## Dependence of the lattice parameter c of ZrHfSi2O8 (I-4m2) on the pressure and search for a target value

The aim is to identify the pressure for which the lattice parameter c of ZrHfSi2O8 (I-4m2) equals 5.9520 Å to within 0.0030 Å. This is addressed by calculations with the unnamed code at the PBEsol level. The settings accessible to the calculations are restricted to 0, 3, 6 and 12 GPa.

At 0 GPa, a value of 5.9714 Å is obtained.

The last value was found to be too high. This points to the side of 3 GPa, because pressure usually shortens the lattice parameters, and a value of 5.9537 Å was obtained with that setting. The target value, 5.9520 Å, is thus reached within the tolerance, and the search was stopped.